Matching a wanted shear modulus within crystals of space group P31m that contain sulfur

Which of 9 crystals of space group P31m that contain sulfur has a shear modulus of 17.6 GPa, within 0.7 GPa? To find out, I calculated the shear modulus with PBEsol in VASP for one candidate after another. For reference, this table shows the mean nearest-neighbour distance of each candidate from earlier calculations.

```
candidate      mean nearest-neighbour distance (Å)
AlGa2Ag3S6                                  2.4050
Hg6TeS5                                     2.5713
Zn6TeS5                                     2.3443
Cd6TeS5                                     2.5464
Zn3SiGe2C3S3                                2.0474
Mg3ZnCd2Se3S3                               2.4440
Cd6Te5S                                     2.6916
Cd6TeSe3S2                                  2.5903
Mg3TeS2                                     2.4935
```

Earlier results show that, among crystals of space group P31m that contain sulfur, a larger mean nearest-neighbour distance mostly goes with a lower shear modulus. This guided which candidate I tried next.

The search began with Zn6TeS5, which gave a shear modulus of 31.4 GPa.

The value lies above the target, so I went on to Mg3ZnCd2Se3S3, whose mean nearest-neighbour distance is larger (2.4440 Å). It gave 17.6 GPa.

This crystal is the one I was looking for, so the search ends here.